The question here is which of 8 crystals that contain indium has a shear modulus of 12.97 GPa, to within 3.00 GPa. We calculate the shear modulus for one candidate at a time with SevenNet-l3i5 in SevenNet.

The formation energy of each candidate is already known from earlier calculations and is listed below.

| candidate | formation energy (eV/atom) |
|---|---|
| Sc2AlInO6 (R3) | -2.8519 |
| In6As5P (P3m1) | -0.2299 |
| YSc2In2N5 (P1) | -0.9932 |
| In2NiPd (P2_1/m) | -0.2951 |
| Ga2In3Sb5 (C2) | -0.1255 |
| Sc5InN6 (Cmmm) | -1.5647 |
| InRuSn4 (I4/mcm) | -0.0534 |
| Zr3Ti3In2C2 (P-4m2) | -0.5761 |

In earlier work on crystals that contain indium, the shear modulus has generally been lower where the formation energy is higher, so we pick candidates with that in mind.

The search begins with Sc2AlInO6, giving 80.25 GPa. Too high, then, so we look for a higher formation energy and pick Sc5InN6 (-1.5647 eV/atom). The result is 122.59 GPa. The result for Sc5InN6 has moved away from the target, against the rule of thumb, so the formation energy is clearly not all that counts. The search continues. Since the value is too high, a crystal with a higher formation energy comes next. That is InRuSn4, at -0.0534 eV/atom, and it yields 12.82 GPa. The calculation for InRuSn4 gives 12.82 GPa, which meets the target, so the search ends here after three runs.